This section follows a search for the biaxial strain in the (110) plane that gives GeSe2 (I-42d) an in-plane stress of −1.25 GPa, within 0.10 GPa, the in-plane stress being calculated with r2SCAN in the unnamed code. Runs are possible at no settings other than -3, -1.5, +1.5 and +3 %, so the question can be answered only to within the spacing of this set.

Starting at +3 %, one obtains 1.12 GPa.
It is known that more stretching needs more tensile stress. With the current value too high, this fixes the side on which the search must continue, and the run with +1.5 % returned 0.56 GPa.
Drawing a straight line through the last two points, one expects the target near −3.3 %. The run at −3 %, the nearest setting to this, yields −1.21 GPa.
The result falls within the tolerance of the target, and the search is complete after three runs.

All of these calculations are gathered in the table that follows, in the order in which they were performed.

```
strain (%),in-plane stress (GPa)
3,1.12
1.5,0.56
-3,-1.21
```